# Band gap of Li4TaNb2BiO12 (R3) as a function of strain along [0001] under uniaxial stress

For Li4TaNb2BiO12 (R3), the question is which strain along [0001] under uniaxial stress gives a band gap of 1.78 eV within 0.02 eV. Each run is an optB88-vdW calculation in VASP 6.6.1. The geometries were relaxed with PBEsol prior to these calculations. The answer is limited to the computed settings, which are -3, -1.5, 0, +1.5 and +3 %.

The first run, at 0 %, gives 1.99 eV. Too high so far. A second run at -3 % fixes the direction and gives 2.15 eV.

Drawing a straight line through the last two runs puts the target near +3.9 %. The closest available setting is +3 %, which gives 1.78 eV. This value is close enough to 1.78 eV, so no further runs are needed. Total: three runs.